We want the strain along [110] under uniaxial stress that brings the maximum zone-centre phonon frequency without LO shift of ZnGa2O4 (spinel) to 663 cm⁻¹, with a tolerance of 1 cm⁻¹. To find it, we run calculations with SevenNet-0+D3(BJ) in SevenNet at several settings. Keep in mind that results can be obtained for -1.5, 0, +1.5 and +3 % only, so those are the settings we can check.

Run one is at 0 % and yields 673 cm⁻¹. The value is above the target, but a single run does not show the direction. A second run at -1.5 % gives 679 cm⁻¹. Drawing a straight line through the last two points, we expect the target near +2.5 %. We run the closest setting, +3 %, and get 663 cm⁻¹. The result falls within the tolerance, so the search is finished after three runs.

Here is the complete list of runs, in the order in which they were done.

\begin{tabular}{lr}
\hline
strain (\%) & max. phonon at Γ, no LO shift (cm⁻¹) \\
\hline
0 & 673 \\
-1.5 & 679 \\
3 & 663 \\
\hline
\end{tabular}